## Solving for the pressure at which VMoN2 (P4/mmm) reaches a target lattice parameter a

Task: find the pressure that brings the lattice parameter a of VMoN2 (P4/mmm) to 2.9499 Å. The result may deviate by 0.0010 Å. We compute with PBEsol in VASP 6.6.1. We can run the calculation at 0, 3, 6 and 9 GPa, and at no other setting.

The first run is at 0 GPa. It gives 2.9746 Å.

The value so far is too high. We know that pressure usually shortens the lattice parameters. The next setting is therefore 3 GPa. It gives 2.9662 Å.

Draw a straight line through the last two points. It meets the target near 8.8 GPa. At 9 GPa, the closest setting, we get 2.9505 Å.

The target of 2.9499 Å is met within the tolerance. The search stops here.